**Finding the share of Pb replaced by Sn that gives Pb2TeSe (P4/mmm) a chosen volume per atom**

This example asks at which share of Pb replaced by Sn the volume per atom of Pb2TeSe (P4/mmm) equals 32.87 Å³, to within 0.10 Å³. We answer it by calculations in VASP 6.6.1 with PBE. Calculations are available only at the following settings: 0, 25, 50, 75 and 100 %.

The first run, at 25 %, gives 32.30 Å³. The value is too low. Since one run cannot tell us in which direction to move, we try a second setting, 75 %, and obtain 31.12 Å³. A linear estimate from the last two runs puts the target at about 1 %. The nearest setting we can use is 0 %, and it gives 32.91 Å³. This is within the tolerance of the target, so the search ends here.